This search runs through 9 crystals that contain bismuth one by one. It stops at a band gap of 1.4 eV, within 0.1 eV. All calculations use HSE06 in VASP. These calculations start from structures relaxed with r2SCAN.

Each candidate's mean atomic mass is listed below. No calculation is needed for it.

<table>
<tr><th>candidate</th><th>structure</th><th>mean atomic mass (u)</th></tr>
<tr><td>In4BiAs3</td><td>P-43m</td><td>111.63</td></tr>
<tr><td>HfCoBi</td><td>half-Heusler</td><td>148.80</td></tr>
<tr><td>Ti3Bi4O12</td><td>I4/mmm</td><td>61.66</td></tr>
<tr><td>CrBiO3</td><td>R3c</td><td>61.79</td></tr>
<tr><td>LaBiO3</td><td>P-3m1</td><td>79.18</td></tr>
<tr><td>SrMg2Bi2</td><td>P-3m1</td><td>110.84</td></tr>
<tr><td>Cu3Bi</td><td>Pmmn</td><td>99.90</td></tr>
<tr><td>KMgBiH6</td><td>P3m1</td><td>30.94</td></tr>
<tr><td>GaAu2BiO4</td><td>P-3m1</td><td>92.08</td></tr>
</table>

For crystals that contain bismuth, mean atomic mass and band gap tend to move in opposite directions. Earlier results show a higher mean atomic mass mostly paired with a smaller band gap. This steers the choice.

The opening candidate, LaBiO3, yields 3.5 eV.

Too high. SrMg2Bi2, with a higher mean atomic mass of 110.84 u, comes next. It yields 1.0 eV.

This undershoots. The search turns to Cu3Bi, whose mean atomic mass is lower at 99.90 u. The result is 0.0 eV.

The result for Cu3Bi moved away from the target. This goes against the rule of thumb. The mean atomic mass alone does not decide the outcome. Since the value is below the target, a crystal with a lower mean atomic mass is chosen next. This is GaAu2BiO4 (92.08 u), which gives 1.4 eV.

This is the crystal that was looked for. The search took four runs.